Using rev-vdW-DF2 in VASP 6.6.1, we search for the share of Mg replaced by Zn at which the density of MgI2 (CdI2 type) equals 4.76 g/cm³ within 0.05 g/cm³. At present, runs can be done only at 0, 25, 50, 75 and 100 %.

We start at 0 % and obtain 4.50 g/cm³.

Since the first run, at an extreme setting, came out too low, settings on only one side are left. Next: 50 %, giving 5.00 g/cm³.

By a straight line through the last two points, the target lies near 26 %. At 25 %, the closest available, the result is 4.75 g/cm³.

The result meets the target of 4.76 g/cm³ within tolerance, and the search is complete.

The table lists every run above in the order it was made.

```
share replaced (%)  density (g/cm³)
0                              4.50
50                             5.00
25                             4.75
```